Candidates: 12 crystals that contain selenium. Target minimum direct gap 0.652 eV ± 0.100 eV. One calculation per candidate, rev-vdW-DF2, VASP 6.6.1. Structures relaxed beforehand with PBEsol. Known mean atomic mass for all candidates:

| candidate | structure | mean atomic mass (u) |
|---|---|---|
| Ge4Sn2Te3Se3 | Cm | 95.6 |
| ZnSe | zinc blende | 72.2 |
| Na2H6SeSO10 | P1 | 16.2 |
| Pb2SeS | R-3m | 131.4 |
| Li2HgSnSe3S | Cm | 75.3 |
| Na2HgSnSe3S | Cm | 79.3 |
| ZnSe | wurtzite | 72.2 |
| AlCuGeSe4 | I-4 | 68.4 |
| Li2H6SeSO10 | P1 | 14.5 |
| TeSe5 | C2 | 87.1 |
| ZnPbSe2 | R3m | 107.6 |
| Ge3TeSeS | Cm | 76.1 |

For crystals that contain selenium, earlier results give a trend: where the mean atomic mass is higher, the minimum direct gap is mostly smaller. The choice of candidates follows this.

1. Run 1, Li2HgSnSe3S: minimum direct gap 0.893 eV.
2. Too high, so the search moves to a higher mean atomic mass. Na2HgSnSe3S, with 79.3 u, gives 0.634 eV.

Accepted as the crystal looked for. Total: two runs.